The target is a volume per atom of 27.21 Å³ for CdSe (wurtzite), with a tolerance of 0.02 Å³. The setting varied is the biaxial strain in the (11-20) plane. Each run uses bond-order in LAMMPS. Calculations are available only at -1.5, -1, -0.5 and 0 %.

A first calculation at -1 % yields 27.35 Å³.
A result that is too high calls for a change of setting. The change is chosen because stretching a crystal usually gives it more volume. -1.5 % is taken next. It yields 27.22 Å³.
The result matches the target of 27.21 Å³ within the tolerance. No further run is needed.